### Target minimum direct gap within a group of crystals that contain potassium

Among 13 crystals that contain potassium, which one has a minimum direct gap of 2.27 eV, within 0.10 eV? PBE calculations in GPAW 26.7.0 are run for one candidate at a time. Relaxation of the structures was done earlier, with r2SCAN.

The mean atomic mass of each candidate is already known:

```
candidate  structure  mean atomic mass (u)
KCl        CsCl type                    37
KScTi2O6        Amm2                    28
KScTi2O6        Pmm2                    28
KBrO3            R3m                    33
K2SiF6         Fm-3m                    24
K2CuSbCl6      Fm-3m                    48
KScHf2O6        Amm2                    54
K2CuSbBr6      Fm-3m                    74
KScSn2O6        Amm2                    42
K2TeOF4         Cmcm                    37
K2TeCl6       P2_1/c                    46
KScTeS          Pmm2                    61
KMgBi         P4/nmm                    91
```

For crystals that contain potassium, earlier results indicate that the minimum direct gap is mostly smaller where the mean atomic mass is higher. The search uses this to decide which candidate to try. Starting with K2SiF6 gives a minimum direct gap of 7.66 eV. This is too high. The next candidate is K2CuSbBr6, whose mean atomic mass is higher, at 74 u. It gives 1.43 eV. Linear estimate: a mean atomic mass of about 67 u. Nearest remaining candidate: KScTeS, with 61 u. Result: 1.57 eV. Too low, so the search moves to a lower mean atomic mass. KScHf2O6 has 54 u and gives 3.65 eV. No match found. Going by the results so far and the search rule, the wanted crystal should have a mean atomic mass from 54 u to 61 u. No untried candidate has a mean atomic mass in this range. The closest result was 1.57 eV, for KScTeS.